Which of 12 crystals that contain tin has a minimum direct gap of 0.825 eV, within 0.100 eV? We calculate the minimum direct gap with PBE+D3(BJ) in GPAW 26.7.0, one candidate after another. Before these calculations, the crystal structures are relaxed with PBEsol.

The mean atomic mass of each candidate is already known and appears in the following table.

```
candidate,mean atomic mass (u)
Mg2SnH2O5 (Imm2),25
Si4SnC5 (P3m1),29
CdHgSnTe4 (I-4),135
Si2GeSnO8 (P2),31
SnO2 (P3_121),50
SiGeSn2N4 (Pmc2_1),49
Sn3N4 (P6_3/m),59
GeSnSe4 (I-4),85
Na2CdSnS4 (I-42m),51
SnC (wurtzite),65
Al4SiSnO10 (Amm2),26
ZnSnN2 (Pna2_1),53
```

Earlier results for crystals that contain tin show that those with a higher mean atomic mass mostly have a smaller minimum direct gap. This guides the choice of candidates. The first candidate is Si2GeSnO8, and its minimum direct gap comes out as 2.980 eV. The result is too high. A higher mean atomic mass points to GeSnSe4, with 85 u, and the calculation gives 1.233 eV. This is too high, so we turn to a crystal with a higher mean atomic mass: CdHgSnTe4, with 135 u, which gives 0.184 eV. After three runs, the search ends without a match. The results so far and the rule that guides the search place the wanted crystal at a mean atomic mass between 85 u and 135 u, yet none of the untried candidates falls in this range. The closest result is that of GeSnSe4, at 1.233 eV.